The question addressed here is which of 15 films that contain chlorine reaches an electron affinity of 4.279 eV, with a tolerance of 0.100 eV. It is answered by calculating the electron affinity with PBEsol in GPAW, candidate by candidate.

The mean nearest-neighbour distance of each candidate is known from earlier calculations and is listed below.

<table>
<tr><th>candidate</th><th>crystal structure</th><th>film</th><th>mean nearest-neighbour distance (Å)</th></tr>
<tr><td>Sr2BrCl3(010)</td><td>–</td><td>13 Å, Br at the surface</td><td>2.868</td></tr>
<tr><td>Cd2PCl(11-20)</td><td>–</td><td>9 Å, P at the surface</td><td>2.484</td></tr>
<tr><td>RbK5Cl6(010)</td><td>C2/m</td><td>13.4 Å</td><td>3.068</td></tr>
<tr><td>AgCl(001)</td><td>–</td><td>8 Å, Ag at the surface</td><td>2.698</td></tr>
<tr><td>LiAgCl2(11-20)</td><td>R3m</td><td>4.0 Å</td><td>2.369</td></tr>
<tr><td>NaCl(110)</td><td>rock salt</td><td>9.9 Å</td><td>2.735</td></tr>
<tr><td>RbKCl2(11-20)</td><td>R-3m</td><td>11.3 Å</td><td>3.092</td></tr>
<tr><td>Cs2SnCl6(110)</td><td>Fm-3m</td><td>7.3 Å</td><td>2.679</td></tr>
<tr><td>CaCl2(010)</td><td>Pnnm</td><td>19.2 Å</td><td>2.694</td></tr>
<tr><td>Cs2HfCl6(111)</td><td>Fm-3m</td><td>17.9 Å</td><td>2.704</td></tr>
<tr><td>CsLi2Cl3(110)</td><td>Cmcm</td><td>7.3 Å</td><td>2.490</td></tr>
<tr><td>AgBi2S3Cl(010)</td><td>P2_1/m</td><td>9.9 Å</td><td>2.551</td></tr>
<tr><td>CsRbCl2(10-10)</td><td>P-3m1</td><td>8.0 Å</td><td>3.198</td></tr>
<tr><td>CsICl2(10-10)</td><td>R-3m</td><td>5.4 Å</td><td>2.777</td></tr>
<tr><td>GeSnPCl(11-20)</td><td>R3m</td><td>7.8 Å</td><td>2.506</td></tr>
</table>

Earlier results for films that contain chlorine show that those with a larger mean nearest-neighbour distance mostly have a smaller electron affinity. This trend guides the choice of the next candidate.

Calculated first, Cs2HfCl6(111) gives an electron affinity of 2.662 eV.

This lies below the target. With its smaller mean nearest-neighbour distance of 2.484 Å, Cd2PCl(11-20) is calculated next and gives 4.473 eV.

A straight line through the last two results puts the target at a mean nearest-neighbour distance of about 2.508 Å. Among the remaining candidates, GeSnPCl(11-20) comes nearest, with 2.506 Å, and it gives 4.243 eV.

The result is within the tolerance, and the search ends with this crystal.